**Selection of crystals of space group I4/mmm that contain aluminium by Fermi velocity**

Calculations with r2SCAN in the unnamed plane-wave code are used to search 12 crystals of space group I4/mmm that contain aluminium for a Fermi velocity of 2.733 ×10⁵ m/s, within 0.400 ×10⁵ m/s. One candidate is calculated at a time. The candidates and their volume per atom, as obtained in earlier calculations, are listed in the table below.

```
candidate  volume per atom (Å³)
AlAu2                    16.389
TiAl2                    15.988
Al3In                    18.451
TiNbAl2                  16.301
Al2Mo                    15.178
TaAl3                    15.640
VAl2                     14.625
Cr2Al                    12.351
Al3Mo                    14.896
V2Al                     14.019
TiTaAl2                  16.209
Mn2Al                    11.291
```

For crystals of space group I4/mmm that contain aluminium, earlier results indicate that the Fermi velocity is mostly higher where the volume per atom is larger. This trend is used to select the next candidate.

Starting with VAl2, the calculation yields a Fermi velocity of 3.391 ×10⁵ m/s. The result lies above the target, so V2Al is taken next because of its smaller volume per atom of 14.019 Å³. It gives 2.993 ×10⁵ m/s. This is the crystal that was sought, and the search ends.